# Tuning the band gap of Si2Ge (Cm) by pressure

We want the pressure at which Si2Ge (Cm) has a band gap of 0.987 eV, to within 0.008 eV. The runs below use mBJ in VASP. Keep in mind that the geometries come from an earlier relaxation with PBE. Only the settings 0, 2, 4 and 6 GPa can be used here, so any value in between has to be judged from these runs.

A first calculation at 0 GPa returns 1.084 eV.

Starting from an extreme setting, the first result was too high. Settings on that side are exhausted by definition, so we move inward to 2 GPa. The result there is 1.044 eV.

A linear estimate from the last two runs puts the target near 4.8 GPa. We run at 4 GPa, the closest available setting, and get 1.005 eV.

We moved toward the target but did not reach it, so we continue to 6 GPa. The result is 0.967 eV.

The search ends without a match. Settings 4 GPa and 6 GPa are adjacent and bracket the target of 0.987 eV, yet both miss the tolerance. Of the two, 4 GPa comes closest with 1.005 eV. Interpolating linearly between them puts the target at roughly 4.9 GPa.